Let me now determine at which strain along [001] under uniaxial stress the volume per atom of Al3InSbP3 (Pmm2) equals 23.936 Å³ to within 0.010 Å³. I calculate it with r2SCAN, running VASP 6.6.1. Keep in mind that the only settings I am able to compute are -1, 0, +1 and +2 %.

I begin at 0 %, which gives 23.776 Å³.

The current result is too low. I use the fact that stretching a crystal usually gives it more volume, so +1 % is the natural next step. It gives 23.858 Å³.

From a straight line through the two latest points I estimate about +2.0 %. So I run at +2 %, the nearest setting available, and find 23.943 Å³.

That meets the target 23.936 Å³ within the tolerance, and I stop.